We look for the share of Te replaced by S that brings the longitudinal speed of sound of CdTe (zinc blende) to 3.132 km/s (tolerance 0.030 km/s), using PET-OMat-S in UPET. Runs are possible only at 0, 25, 50, 75 and 100 %.

At 100 %, the first result is 4.128 km/s. The opening run takes an extreme setting. Its value comes out too high, so only the settings on one side stay in play. Next is 50 %, which gives 3.493 km/s. A straight line through the last two results puts the target at roughly 22 %. At 25 %, the nearest setting available, the value is 3.218 km/s. The change points the right way but falls short. We continue to 0 % and get 3.061 km/s. 0 % and 25 % sit next to each other in the list of settings. Their results enclose 3.132 km/s, but each misses it by more than the tolerance. The search stops here with 0 % as the closest, at 3.061 km/s. A straight line between the two points crosses the target near 11 %.